For MoS2 (P6_3/mmc), the aim is to find the number of layers at which the band gap comes to 1.891 eV within 0.050 eV. Calculations with LDA, carried out in CP2K 2026.2, settle the matter. The calculations, however, can be carried out only at the settings 1, 2, 3 and 5 layers, and the answer must therefore be sought among these values.

Starting at 3 layers, one obtains 0.927 eV.
This is too low, and since a single run does not show which way to go, a second run is made at 1 layer. It gives 1.880 eV.
The result falls within the tolerance of the target, and the search is complete after two runs.